The density of CoNiSiGe (P2_1) should come to 7.70 g/cm³ (tolerance 0.01 g/cm³). The biaxial strain in the (010) plane is varied, and each setting is calculated with PBE in the unnamed code. The available settings are -1.5, -1, -0.5 and 0 %, and no others can be run.

Starting at 0 %, the calculation gives 7.59 g/cm³. So far the value is too low. Known from physics: stretching a crystal usually lowers its density. Next run uses -0.5 % and gives 7.63 g/cm³. Straight-line estimate: -1.38 %. The run at -1.5 %, nearest to it, yields 7.70 g/cm³. Close enough to 7.70 g/cm³. Stopped after three runs.